### Which value of the biaxial strain in the (001) plane brings Al4CuRu (P4/mmm) to the wanted volume per atom

To see where the volume per atom of Al4CuRu (P4/mmm) comes to 16.78 Å³ within 0.02 Å³, I varied the biaxial strain in the (001) plane and calculated each case with r2SCAN in GPAW. Any run I do has to be at one of 0, +0.75, +1.5 and +2.25 %, as no other settings are possible.

Starting at 0 %, I got a value of 16.39 Å³. The last result was too low, and since stretching a crystal usually gives it more volume, +1.5 % was the sensible next setting. That run gave 16.64 Å³. The last two runs, joined by a straight line, point to about +2.34 %. I went with +2.25 %, the closest I could do, which gave 16.79 Å³. This meets the target of 16.78 Å³ within the tolerance, and I ended the search after three runs.

Here is the full list of runs, in the order I ran them.

| strain (%) | volume per atom (Å³) |
|---|---|
| 0 | 16.39 |
| 1.5 | 16.64 |
| 2.25 | 16.79 |